For MgTe (wurtzite), the aim is a density of 4.667 g/cm³, within 0.090 g/cm³. The question is what share of Mg replaced by Zn gets there, and PBE calculations in the unnamed code answer it. The calculations can only be run at a fixed set of settings: 0, 25, 62.5, 75 and 100 %.

The first run, at 25 %, gives 4.051 g/cm³. Too low, then. To learn which way the value moves, a second calculation at 0 % follows, and it yields 3.657 g/cm³. A linear estimate puts the target at about 64 %. With 62.5 % as the closest available setting, the calculation returns 4.699 g/cm³. This lands close enough to the target of 4.667 g/cm³, and the search stops there.